The task is to find the biaxial strain in the (0001) plane at which RuBiO3 (R3c) has a volume per atom of 12.155 Å³, within 0.030 Å³, using PBEsol in Quantum ESPRESSO. Calculations are available only at the following settings: -3, -1.5, 0, +1.5 and +3 %.

The search begins at 0 %, with a result of 11.780 Å³. The value so far is too low. Since stretching a crystal usually gives it more volume, the next run uses +1.5 %, which gives 11.950 Å³. A straight line through the last two runs reaches the target at about +3.3 %. The nearest available setting, +3 %, gives 12.136 Å³. The target of 12.155 Å³ is thus met within the tolerance, and the search stops here.

The following table gives every run in order of execution.

```
strain (%)  volume per atom (Å³)
0                         11.780
1.5                       11.950
3                         12.136
```